Which of these 12 films with (001) faces has an ionisation energy of 8.44 eV, within 0.20 eV? We find out by calculating one candidate after another with LDA in CP2K 2026.2. All structures were first relaxed with PBEsol. The calculations here then started from them. Earlier calculations give the band gap for each candidate, as follows.

```
candidate     crystal structure    film  band gap (eV)
BiVO4(001)               I4_1/a  11.6 Å          2.079
Ga2AsP(001)                C2/m   6.7 Å          0.550
Mg2ZnO3(001)             I4/mmm   6.3 Å          2.008
SnTe2(001)                 Pa-3  14.9 Å          0.218
Sc2InN3(001)               Immm   9.6 Å          0.676
ZrSO(001)                 P2_13   5.7 Å          2.222
K2MnF4(001)              I4/mmm   6.6 Å          0.967
SiGeO4(001)                P2_1  21.1 Å          2.535
Sc2GaN3(001)             I4/mmm   6.6 Å          0.853
TiGe2O6(001)                 C2  17.3 Å          3.812
RbCl(001)             rock salt   9.8 Å          4.574
Sc2AlN3(001)               Immm  18.3 Å          0.539
```

Earlier results for films with (001) faces show that those with a larger band gap mostly have a higher ionisation energy. That guides the choice here.

The first run, for SiGeO4(001), gives 8.19 eV. Too low. So next a crystal with a larger band gap: TiGe2O6(001), whose band gap is 3.812 eV. It gives 8.50 eV. That settles it. This crystal is the one looked for.